The effective hole mass of crystals that contain silicon and a search for a target value

Which of 10 crystals that contain silicon has an effective hole mass of 3.77 mₑ, within 0.10 mₑ? I calculate the effective hole mass with rev-vdW-DF2 in CP2K, one candidate at a time. All structures come from an earlier relaxation with PBEsol.

I start from the band gap of each candidate, known from earlier calculations:

| candidate | structure | band gap (eV) |
|---|---|---|
| Si5Ge6Sn | Cm | 0.3 |
| Si3GeO8 | Cmmm | 3.8 |
| Si4SnC5 | P3m1 | 0.9 |
| TiSiC2 | P3m1 | 0.6 |
| Si3GeO8 | R-3 | 2.8 |
| Si5GeN8 | Pm | 4.2 |
| Si2SnO6 | C2 | 3.5 |
| ZrSi2O6 | C2 | 5.1 |
| HfSiC2 | P3m1 | 0.6 |
| ZrSi4GeN8 | Pm | 2.5 |

I choose the next candidate using a trend from earlier results: in crystals that contain silicon, a larger band gap mostly comes with a larger effective hole mass. First I calculate Si4SnC5, which gives 0.61 mₑ. The result lies below the target. Next I take Si5GeN8, with a larger band gap of 4.2 eV, and obtain 1.05 mₑ. The value falls short of the target, so I move to ZrSi2O6, whose band gap of 5.1 eV is larger. The calculation gives 3.84 mₑ. This candidate is the one I wanted, found after three runs.